Which biaxial strain in the (010) plane sets the minimum direct gap of AlHO2 (Cmc2_1) to a given value

Question: at what biaxial strain in the (010) plane does the minimum direct gap of AlHO2 (Cmc2_1) reach 5.210 eV, within 0.005 eV? I answered this with LDA calculations in GPAW 26.7.0. The structures had been relaxed with PBE+D3(BJ) beforehand. The setting can only take the values -0.8, 0, +0.8 and +1.6 %.

First run, at 0 %: 5.289 eV. That is too high, and one run does not show which direction helps, so I ran +1.6 % as well: 5.213 eV. The target was 5.210 eV, and this result is within the tolerance, which ends the search.